Using VASP 6.6.1 with PBE, we search for the pressure at which the band gap of HfTi2GeO8 (P422) equals 0.617 eV to within 0.010 eV. Only the following settings can be computed: 0, 5, 10, 15 and 20 GPa.

A first run at 0 GPa gives a value of 0.461 eV. Since the first run sat at an extreme setting and gave too low a value, only one direction is left to search. The next run used 10 GPa. It gave 0.619 eV.

With 0.619 eV at 10 GPa, the target of 0.617 eV is met. This took two runs in all. To hit 0.617 eV exactly, interpolation between the runs suggests a setting of about 9.87 GPa.